**Finding a target effective hole mass among crystals of space group Pm that contain sulfur**

Goal: pick, from 12 crystals of space group Pm that contain sulfur, a crystal with an effective hole mass of 0.303 mₑ within 0.010 mₑ. The effective hole mass comes from r2SCAN runs in GPAW 26.7.0, one candidate at a time. We already know the band gap of each candidate from earlier calculations, listed here.

| candidate | band gap (eV) |
|---|---|
| ZnCdSeS | 1.405 |
| MgZn3SeS3 | 2.596 |
| Mg3Zn2CdS6 | 2.725 |
| ZnCd3SeS3 | 1.618 |
| MgZn3S4 | 2.957 |
| Cd6TeSe3S2 | 0.801 |
| Mg3CdSe2S2 | 2.602 |
| Zn4SeS3 | 2.396 |
| Cd5Te3SeS | 0.660 |
| Mg2BeCd2HgS6 | 2.102 |
| Mn2Cu4SiGeS8 | 0.916 |
| Cd5TeSe3S | 0.676 |

Among crystals of space group Pm that contain sulfur, those with a larger band gap mostly have a larger effective hole mass, according to earlier results. We use this to choose the next candidate. The first calculation, for ZnCdSeS, returns an effective hole mass of 0.321 mₑ. The result exceeds the target. We move to a smaller band gap and take Mn2Cu4SiGeS8 (0.916 eV), which yields 0.601 mₑ. The result for Mn2Cu4SiGeS8 moves away from the target, against the rule of thumb, so band gap is not the only factor. The search continues. To bring the value down, we pick a crystal with a smaller band gap, Cd5Te3SeS at 0.660 eV. It gives 0.229 mₑ. A linear estimate places the target at about 0.711 eV in band gap, so we run Cd5TeSe3S, whose band gap of 0.676 eV is nearest. The result is 0.286 mₑ. That is too low, so the next candidate has a larger band gap: Cd6TeSe3S2, at 0.801 eV. It gives 0.302 mₑ. This crystal fits the target of 0.303 mₑ, and the search stops here.